Which pressure gives ZrS2 (CdI2 type) a volume per atom of 20.78 Å³, within 0.10 Å³? Calculations with PBEsol, carried out in the unnamed code, settle this. Calculations are available only at -1, 0, 1.5, 3 and 7.5 GPa.

The initial run is made at 0 GPa and gives 20.48 Å³. Because pressure lowers the volume per atom, the search can respond to a value that is too low in a definite way. It continues with -1 GPa. That run gives 20.99 Å³. Between -1 GPa and 0 GPa there is no further setting to try. The target of 20.78 Å³ lies between their results, yet both miss the tolerance. The nearer result, 20.99 Å³, belongs to -1 GPa. A linear estimate puts the crossing at about -0.6 GPa.